The question is which of 11 single layers that contain tellurium has an ionisation energy of 5.14 eV, within 0.04 eV. I calculated the ionisation energy one candidate at a time with r2SCAN in VASP. The structures were relaxed beforehand with r2SCAN+D3(BJ), not with the method used for these values. Earlier calculations give the band gap of each candidate, listed in the table below.

```
candidate,band gap (eV)
AsPTe3,0.542
Hf2TeSeS2,0.163
GaIn5Te3Se3,1.901
Bi2Sb4Te3Se6,0.990
BiSb5Te9,0.932
Bi2Te2Se,1.161
WMoTe4,1.166
Sb2Te3,0.935
Bi2TeSe2,1.480
Sb4Te5Se,0.758
Bi2Te2S,1.218
```

For single layers that contain tellurium, earlier results show that those with a larger band gap mostly have a higher ionisation energy, so I used that to guide the choice. I began with Bi2Te2Se. Its ionisation energy comes out at 5.63 eV. Since the value is too high, the next choice is AsPTe3, whose band gap is smaller at 0.542 eV. The result is 4.61 eV. A linear estimate from the last two results gives a band gap of roughly 0.864 eV, so I went with BiSb5Te9 (0.932 eV), the closest left, and got 5.12 eV. That matches 5.14 eV, so this is the crystal I was after, found in three runs.